For Li (bcc), runs with PBEsol in ABINIT 10.8.3 search for the pressure that brings the volume per atom to 19.190 Å³, within 0.100 Å³. Sampling is restricted to 0, 0.5, 1 and 2 GPa, with nothing in between.

The search begins at 0 GPa, with a result of 20.253 Å³.

It is known that pressure lowers the volume per atom. With the current value too high, that points to 0.5 GPa, and the run there gives 19.565 Å³.

Drawing a straight line through the last two points puts the target near 0.77 GPa, so 1 GPa comes next and gives 18.967 Å³.

No setting meets the tolerance. The neighbouring settings 0.5 GPa and 1 GPa bracket the target of 19.190 Å³, but neither result lies close enough. Closest is 1 GPa, at 18.967 Å³. A straight line between the two results reaches the target at about 0.81 GPa.